This section looks for a crystal among 12 crystals of four elements whose density is 7.432 g/cm³, give or take 0.200 g/cm³. Candidates are calculated one by one with SevenNet-0 in SevenNet.

The mean atomic mass is already known for each candidate and is listed below.

| candidate | mean atomic mass (u) |
|---|---|
| Au5HgSbO6 (P-31c) | 107.9 |
| PtSnSeS3 (Ima2) | 81.5 |
| BaAl2SnO6 (R32) | 40.6 |
| Zn2GeSnAs4 (I-4) | 77.7 |
| Cs2LaTa2O8 (P4/mmm) | 68.8 |
| Na2YS2F (Cmmm) | 36.3 |
| Cs3Mg3BrCl8 (Cm) | 55.7 |
| SnPb2Te2Se (Imm2) | 144.5 |
| GdY3Al4O12 (Pm) | 36.2 |
| Au2HgSiTe4 (I-42m) | 141.6 |
| Cs4HCl2F (Cmmm) | 77.8 |
| Zr4CrC2N3 (I4/mmm) | 48.3 |

Looking at earlier results for crystals of four elements, a higher mean atomic mass usually comes with a higher density. The search makes use of this. Our first calculation, for Cs4HCl2F, yields 3.628 g/cm³. The value falls short, so we move to Au2HgSiTe4, with a higher mean atomic mass of 141.6 u, and obtain 7.347 g/cm³. So this crystal is the one sought, found in two runs.